In this part I wanted to find out which of 13 films that contain magnesium has a band gap of 1.83 eV, within 0.10 eV. I calculated the band gap for one candidate at a time with r2SCAN in the unnamed code.

For each candidate, the mean nearest-neighbour distance is known from earlier calculations, as shown in the following table.

| candidate | crystal structure | film | mean nearest-neighbour distance (Å) |
|---|---|---|---|
| MgBi2O6(100) | P4_2/mnm | 7.3 Å | 2.0409 |
| MgTiO3(0001) | R-3 | 18.7 Å | 1.8755 |
| MgSi(010) | P-1 | 5.8 Å | 2.5508 |
| Mg2ZnCdO4(11-20) | P3m1 | 8.3 Å | 1.9545 |
| Mg2ZnO3(11-20) | P-3m1 | 6.0 Å | 1.9912 |
| Mg2Zn2HgSe5(100) | I-4m2 | 8.3 Å | 2.4669 |
| MgGaInO4(11-20) | R3m | 6.7 Å | 1.9436 |
| MgZn2N2(10-11) | P-3m1 | 12.8 Å | 2.0610 |
| MgPd2Pt5(100) | I4/mmm | 7.8 Å | 2.7085 |
| Mg4Se3S(11-20) | P-6m2 | 4.5 Å | 2.5046 |
| MgNbPt2(110) | P4/mmm | 6.1 Å | 2.7555 |
| MgGeO3(0001) | R-3 | 13.9 Å | 1.8907 |
| CaMg2Sb2(10-11) | P-3m1 | 10.6 Å | 2.8567 |

Among films that contain magnesium, a larger mean nearest-neighbour distance mostly goes with a smaller band gap, according to earlier results. This helped me decide which candidate to try. I began the search with MgSi(010) and obtained 0.00 eV. The value was too low. I therefore picked MgZn2N2(10-11), with a smaller mean nearest-neighbour distance of 2.0610 Å, and got 0.60 eV. To bring the result up, I went to MgTiO3(0001), which has a smaller mean nearest-neighbour distance (1.8755 Å). Its result was 2.88 eV. Using the last two results for a linear estimate, I expected the target at a mean nearest-neighbour distance of about 1.9609 Å. Among the remaining crystals, Mg2ZnCdO4(11-20) with 1.9545 Å was the nearest, and its result was 2.05 eV. The straight line through the two most recent results meets the target at a mean nearest-neighbour distance of about 1.9754 Å. The nearest candidate still left was Mg2ZnO3(11-20) (1.9912 Å), which gave 1.87 eV. I took this crystal as the answer, having made five runs.